At which pressure does the density of K2NaAsCl6 (Fm-3m) reach 2.497 g/cm³, to within 0.020 g/cm³? Calculations with PBEsol in GPAW 26.7.0 answer this. The choice is restricted to 0, 1, 2 and 4 GPa.

The search begins at 0 GPa, which gives 2.399 g/cm³. So far the result is too low. It is known that pressure raises the density. The search therefore moves to 1 GPa, which gives 2.493 g/cm³. This lies close enough to the target of 2.497 g/cm³, and the search stops after two runs.